At which biaxial strain in the (001) plane does Mg2SiO4 (spinel) have an in-plane stress of −5.139 GPa, within 0.700 GPa? To be answered by PET-MAD-S 1.6 calculations in UPET. Runs are available only at -1.6, -0.8, +0.8 and +1.6 %.

The first calculation, at −1.6 %, gives −6.461 GPa.
Because more stretching needs more tensile stress, a value that is too low calls for a step toward +0.8 %. Run at +0.8 %: 2.809 GPa.
The results at −1.6 % and +0.8 % enclose the target, so −0.8 % is next. Result: −3.063 GPa.
Between −1.6 % and −0.8 %, which are neighbours among the available settings, the result passes −5.139 GPa, but neither run is within tolerance. Best available: −1.6 %, −6.461 GPa. Estimated crossing by linear interpolation: about −1.29 %.